Objective: a minimum direct gap of 1.08 eV ± 0.02 eV for AlGa2In3P6 (Pm), reached by adjusting the shear strain between [010] and [100]. Method: PBEsol+D3, run in SIESTA. Relaxation of the structures had been done separately with r2SCAN. No settings other than 0, +2.25, +4.5 and +6.75 % can be run.

Run 1 at 0 %: 1.15 eV. With +4.5 %, the next run gives 1.03 eV. This follows from the first run, which used the outermost setting and returned a value that was too high, so only one side of the range was left to search. A straight line through the last two runs reaches the target at about +2.6 %. The nearest available setting, +2.25 %, gives 1.12 eV. Neither +2.25 % nor +4.5 % gives a result within tolerance, although the target of 1.08 eV lies between them and no setting exists in between. The better of the two is +2.25 %, at 1.12 eV. A linear estimate places the target at approximately +3.2 %.

All runs from this section are given below in order of execution.

```
strain (%)  minimum direct gap (eV)
0                              1.15
4.5                            1.03
2.25                           1.12
```